**Search over biaxial strain in the (001) plane for a wanted strain normal to the plane of Sc3AlGaN5 (I4mm)**

Calculations with MACE-MPA-0+D3(BJ) in MACE 0.3.16 determine the biaxial strain in the (001) plane that brings the strain normal to the plane of Sc3AlGaN5 (I4mm) to −0.6 % within 0.1 %. Only the settings -1.5, -0.75, +0.75 and +1.5 % are available for runs.

First run at −1.5 % gives 1.2 %. The result is too high, and a crystal that is stretched in a plane usually gets thinner across it. The search therefore continues with +0.75 %, giving −0.6 %. The search is complete after two runs, as this result lies within tolerance.